At which biaxial strain in the (100) plane does the density of NiPtSi2 (Pmc2_1) reach 9.164 g/cm³, within 0.020 g/cm³? We answer this with calculations using PBE in VASP 6.6.1. Only the settings -3, -1.5, 0, +1.5 and +3 % can be used for the runs, so we have to pick from this list.

The calculation at 0 % comes first and gives 9.349 g/cm³. Our result is too high, so we need to move the setting. We know that stretching a crystal usually lowers its density. That points us to +1.5 %, which gives 9.227 g/cm³. Good direction, but not enough. We try +3 %, further on, which gives 9.152 g/cm³. We have hit the target of 9.164 g/cm³ closely enough, so no more runs are needed. In total the search took three runs. Between the runs, the value should pass 9.164 g/cm³ at about +2.76 %, if we interpolate.